At which strain along [111] under uniaxial stress does MnNi (CsCl type) attain a mean nearest-neighbour distance of 2.45 Å, within 0.01 Å? The question was addressed by a series of PBEsol calculations in GPAW. Of all conceivable settings, runs are possible only at -4.5, -3, -1.5 and 0 %.

The search was started at 0 %, where a value of 2.49 Å was obtained. As the result is too high and stretching a crystal usually moves its atoms apart, the search was moved accordingly. With -1.5 %, 2.45 Å was obtained. This lies within the tolerance, and the search was completed.